### Finding the biaxial strain in the (001) plane that gives HfNiSiGe (Pm) a chosen in-plane stress

Our target is an in-plane stress of 1.4 GPa for HfNiSiGe (Pm), within 0.4 GPa. We vary the biaxial strain in the (001) plane and calculate each setting with PBE in VASP. Here the calculation accepts only a few settings, namely -2.4, -1.2, +1.2 and +2.4 %.

A first calculation at +2.4 % gives 3.1 GPa. So far the result is too high. We know that more stretching needs more tensile stress. This points us to +1.2 %, and the run there gives 1.7 GPa. We stop here: +1.2 % gives 1.7 GPa, close enough to 1.4 GPa, and the search takes two runs.